Target: minimum optical phonon frequency of 48.50 cm⁻¹, within 10.00 cm⁻¹, among 13 crystals of two elements. Method r2SCAN, program unnamed, one candidate per run.

Values of volume per atom for the candidates are known from earlier calculations and are given in the following table.

| candidate | structure | volume per atom (Å³) |
|---|---|---|
| CoSe | NiAs type | 14.4 |
| NbRh3 | Cu3Au type | 14.4 |
| Al5Cu | P2/m | 15.1 |
| B13C2 | R-3m | 7.4 |
| Ge11Sn | P3m1 | 23.8 |
| RuB2 | Pmmn | 9.0 |
| ScB2 | P6/mmm | 10.1 |
| BaO2 | I4/mmm | 16.6 |
| Mg3P2 | P-3m1 | 19.4 |
| Nb8Cr | I4/mmm | 17.3 |
| InPd | WC type | 18.3 |
| SiGe | P6_3mc | 21.3 |
| GaAs | Pa-3 | 21.1 |

For crystals of two elements, a larger volume per atom has mostly been found together with a lower minimum optical phonon frequency in earlier results. The next candidate was selected on this basis. Starting with Nb8Cr, a minimum optical phonon frequency of 109.87 cm⁻¹ is obtained. This is too high, so a crystal with a larger volume per atom is taken next: GaAs, with 21.1 Å³. It gives 71.41 cm⁻¹. A straight line through the last two results puts the target at a volume per atom of about 23.4 Å³. Of those left, Ge11Sn comes nearest (23.8 Å³) and gives 37.45 cm⁻¹. Linear estimate: volume per atom about 22.9 Å³. The closest remaining candidate is SiGe, at 21.3 Å³. Result: 53.95 cm⁻¹. This result meets the target of 48.50 cm⁻¹, so the crystal sought has been found, after four runs.